At what biaxial strain in the (001) plane does Mg2ZnO3 (I4/mmm) reach a minimum direct gap of 3.23 eV, within 0.01 eV? I addressed this with a series of PBE+D3(BJ) calculations in VASP 6.6.1. Calculations can be carried out only at the following settings: 0, +0.75, +1.5 and +2.25 %.

The initial calculation at 0 % resulted in 3.35 eV.

Starting from an extreme setting gave a value that was too high. With every remaining setting on one side, +0.75 % was tried next, and the result was 3.29 eV.

From a linear estimate through the last two points, the target should lie at roughly +1.50 %. I chose +1.5 % as the nearest available setting, which gave 3.23 eV.

With this value inside the tolerance, I stopped the search after three runs in total.